At which pressure does the lattice parameter c of Cd3Br4F2 (I4/mmm) reach 8.5477 Å, within 0.0100 Å? PBE calculations in VASP are used to find out. No settings other than 0, 1.5, 3 and 4.5 GPa can be run.

A first calculation at 0 GPa returns 8.6369 Å. The value so far is too high. Since pressure usually shortens the lattice parameters, the next run uses 3 GPa, which gives 8.4693 Å.

The last two runs, joined by a straight line, point to about 1.6 GPa. At 1.5 GPa, the nearest setting available, the result is 8.5466 Å. The value of 8.5466 Å at 1.5 GPa is within tolerance, so the search stops after three runs.